At what thickness of a film with (10-10) faces is the band gap of CdSe (wurtzite) equal to 1.262 eV, within 0.020 eV? We settle this with PBE+D3(BJ) calculations in SIESTA. The geometries come from an earlier relaxation with PBEsol. Only the settings 7.4, 11.2, 14.9 and 18.6 Å can actually be computed here.

Starting at 11.2 Å, we obtain 1.389 eV. The value is too high, and one run alone does not show the direction, so we add a run at 14.9 Å. Result: 1.268 eV. This lands close enough to 1.262 eV, and we stop.